**The biaxial strain in the (001) plane at which AlAs (rock salt) has the wanted in-plane stress**

I looked for the biaxial strain in the (001) plane at which the in-plane stress of AlAs (rock salt) hits 2.457 GPa (tolerance 0.600 GPa), using PBEsol in VASP 6.6.1. Runs are only available at -3, -1.5, +1.5 and +3 %.

I started at +3 % and got 5.127 GPa. More stretching needs more tensile stress. With the current value too high, that points to +1.5 %, and the run there gives 2.876 GPa. This is within the tolerance, and the search is done.